## Choosing strain along [11-20] under uniaxial stress to set the maximum zone-centre phonon frequency without LO shift of LaAlO3 (R-3c)

I search for the strain along [11-20] under uniaxial stress that brings the maximum zone-centre phonon frequency without LO shift of LaAlO3 (R-3c) to 703 cm⁻¹ ± 1 cm⁻¹, calculating with MACE-MPA-0 in MACE. I can run calculations only at the following settings: 0, +0.75, +1.5 and +2.25 %.

At 0 %, the result is 716 cm⁻¹. My first run used the setting at one end of the range, and its result came out too high. That leaves only settings on one side, so I ran +0.75 % next, which gives 712 cm⁻¹. Fitting a straight line to the last two runs, I expect the target near +2.44 %. The run at +2.25 %, the nearest option, gives 703 cm⁻¹. The value is close enough to 703 cm⁻¹, so I end the search after three runs.